**Search for a specific density among crystals that contain nitrogen**

Among 10 crystals that contain nitrogen, I looked for one with a density of 4.158 g/cm³ (within 0.060 g/cm³), calculating candidates one by one with PET-OMat-S+D3(BJ) in UPET. The mean atomic mass of each candidate is already known and is listed below.

```json
[
  {"candidate": "Sc4AlInN6", "structure": "Cmmm", "mean atomic mass (u)": 33.8},
  {"candidate": "Zr3Si3N8", "structure": "P-6", "mean atomic mass (u)": 33.6},
  {"candidate": "Sc3InN4", "structure": "P-43m", "mean atomic mass (u)": 38.2},
  {"candidate": "Y2ScAlN4", "structure": "I4/mmm", "mean atomic mass (u)": 38.2},
  {"candidate": "Si2N2O", "structure": "Cmc2_1", "mean atomic mass (u)": 20.0},
  {"candidate": "Sc3AlInN5", "structure": "Imm2", "mean atomic mass (u)": 34.7},
  {"candidate": "Sc7InN8", "structure": "P2/m", "mean atomic mass (u)": 33.8},
  {"candidate": "Zr3Si3N8", "structure": "R-3m", "mean atomic mass (u)": 33.6},
  {"candidate": "Sc2GaIn2N5", "structure": "Cm", "mean atomic mass (u)": 45.9},
  {"candidate": "ScGaN2", "structure": "R-3m", "mean atomic mass (u)": 35.7}
]
```

The choice of the next candidate is guided by earlier results for crystals that contain nitrogen, in which a higher mean atomic mass mostly coincided with a higher density. For the first candidate, Sc3AlInN5, the density comes out as 5.245 g/cm³. That is too high, so the next candidate should have a lower mean atomic mass: Zr3Si3N8 (P-6), at 33.6 u. It gave 4.142 g/cm³. This crystal is accordingly the one that was being looked for, and no further candidates need to be examined.